For ScInN2 (R-3m), the biaxial strain in the (10-10) plane is varied until the volume per atom reaches 12.361 Å³ within 0.040 Å³. Each run is a MACE-MPA-0 calculation in MACE. No values are stored for settings other than -2.4, -1.2, 0, +1.2 and +2.4 %.

The first run, at -2.4 %, gives 11.773 Å³. So far the result is too low, and stretching a crystal usually gives it more volume. This points to 0 % as the next setting. It gives 12.171 Å³. Drawing a straight line through the last two results puts the target near +1.1 %. The closest setting on offer, +1.2 %, gives 12.380 Å³. This is within the tolerance, so the search ends here.